## Tuning the band gap of WMoSe2S2 (P3m1) through the biaxial strain in the (0001) plane

Using GPAW 26.7.0 with PBE0@PBE, we search for the biaxial strain in the (0001) plane at which the band gap of WMoSe2S2 (P3m1) comes to 1.80 eV within 0.01 eV. The structures used here come from a prior relaxation with PBE+D3(BJ). The choice is restricted to the settings 0, +1.5, +3 and +4.5 %, since runs are possible at these values only.

The search begins at 0 %, with a result of 1.82 eV. With the first run already at an end of the range and its value too high, there was just one direction left to go. Moving that way to +3 % gave 1.66 eV. Because the target sits between the values at 0 % and +3 %, we choose +1.5 % next and obtain 1.80 eV. This run meets the target. At +1.5 % we obtain 1.80 eV, and the search ends after three runs.

The table below lists all of these runs in the order in which they were made.

| strain (%) | band gap (eV) |
|---|---|
| 0 | 1.82 |
| 3 | 1.66 |
| 1.5 | 1.80 |